Using Quantum ESPRESSO with AM05, I determine which of 11 crystals that contain tin has a band gap of 0.890 eV, to within 0.080 eV, by calculating one candidate after another. I took the crystal structures from a previous relaxation with r2SCAN.

For every candidate I already have the mean atomic mass:

```
candidate               mean atomic mass (u)
KYSn2O6 (Amm2)                            46
KYSn2O6 (Fm-3m)                           46
MnNi6Sn (P4/mmm)                          66
AuSn (CsCl type)                         158
Nb3Sn (Pm-3n)                             99
SnSiO4 (Cc)                               35
Ba2TiSnO6 (Amm2)                          54
ZrSnTeS3 (P2)                             72
Cs2SnPbBr6 (P4/mmm)                      107
HfTiSn2S8 (C2/m)                          60
Cs2SnPbBr2Cl4 (I4/mmm)                    89
```

Earlier results for crystals that contain tin show that those with a higher mean atomic mass mostly have a smaller band gap. I use this to guide the choice of the next candidate.

I begin with AuSn and obtain a band gap of 0.000 eV. Since the result falls short of the target, I choose Cs2SnPbBr6, with a lower mean atomic mass of 107 u. It yields 0.906 eV. That matches the target of 0.890 eV within the tolerance, and I stop after two runs.